Which of 12 crystals that contain zirconium has a bulk modulus of 201.9 GPa, within 6.0 GPa? To answer this, we calculate the bulk modulus of one candidate after another with r2SCAN in the unnamed plane-wave code. The table below lists the volume per atom of the candidates, as obtained in earlier calculations.

| candidate | structure | volume per atom (Å³) |
|---|---|---|
| ZrW3N4 | Pm-3m | 10.563 |
| ZrSiC2 | P3m1 | 13.343 |
| ZrHf2TaN4 | I-4m2 | 11.435 |
| ZrGeO4 | Cmmm | 11.114 |
| Zr2HfC2N | P3m1 | 12.588 |
| ZrInN2 | P4/mmm | 12.634 |
| BaSrZrTiO6 | F-43m | 13.395 |
| Zr2TiNbN4 | P4/mmm | 11.155 |
| ZrTa | Cmmm | 20.081 |
| La4Zr3HfO14 | R-3m | 14.332 |
| ZrTiGe | Cmcm | 18.403 |
| MgZr2BrN3 | P4/mmm | 14.382 |

Earlier results for crystals that contain zirconium show that those with a larger volume per atom mostly have a lower bulk modulus. This guides the choice of the next candidate.

1. The first candidate is ZrTiGe. Its bulk modulus comes out as 129.3 GPa.
2. Since the value is too low, the next candidate should have a smaller volume per atom. We choose MgZr2BrN3 (14.382 Å³), which gives 147.8 GPa.
3. This is too low, so a crystal with a smaller volume per atom is taken next: Zr2HfC2N, with a volume per atom of 12.588 Å³. It gives 244.5 GPa.
4. A straight line through the last two results puts the target at a volume per atom of about 13.378 Å³. Of the remaining candidates, BaSrZrTiO6 comes nearest (13.395 Å³), and it gives 174.8 GPa.
5. A linear estimate from the last two results places the target near a volume per atom of 13.081 Å³. The closest remaining candidate is ZrSiC2, with 13.343 Å³. It yields 166.9 GPa.
6. Contrary to the guide, the value for ZrSiC2 departs from the target. The volume per atom does not account for everything, and the search is continued. As the result is too low, we proceed to ZrInN2, whose volume per atom of 12.634 Å³ is smaller. The calculation gives 202.2 GPa.

The value is within the tolerance of the target, and this crystal is the one sought.